Which of 10 crystals that contain zinc has an effective electron mass of 0.15 mₑ, within 0.01 mₑ? The effective electron mass is calculated with PBEsol in GPAW, one candidate at a time. For every candidate, the minimum direct gap is already available from previous calculations and is listed below.

| candidate | structure | minimum direct gap (eV) |
|---|---|---|
| ZnWPb2O6 | Fm-3m | 2.7 |
| ZnCdSi2O6 | Cm | 1.4 |
| Zn2GaCuS4 | I-42m | 1.2 |
| Zn2GaAgS4 | Pmn2_1 | 1.5 |
| Zn3CdTe4 | Cm | 1.0 |
| Zn3HgTe2Se2 | Pmm2 | 0.3 |
| Zn3HgTe4 | Cm | 0.6 |
| Zn2CdTeSe2 | P3m1 | 0.5 |
| ZnHgSnSe2S2 | C2 | 0.8 |
| Zn4SiGeO8 | I-4 | 2.4 |

The minimum direct gap serves as a guide here, since earlier results for crystals that contain zinc show that a larger minimum direct gap mostly comes with a larger effective electron mass. The first candidate is ZnCdSi2O6, with an effective electron mass of 0.31 mₑ. Too high, so next comes a crystal with a smaller minimum direct gap: Zn3CdTe4, at 1.0 eV. It gives 0.08 mₑ. From the last two results, a linear estimate puts the target near a minimum direct gap of 1.1 eV. The next candidate is therefore Zn2GaCuS4, with 1.2 eV. It gives 0.15 mₑ. Zn2GaCuS4 meets the target with 0.15 mₑ, after three runs.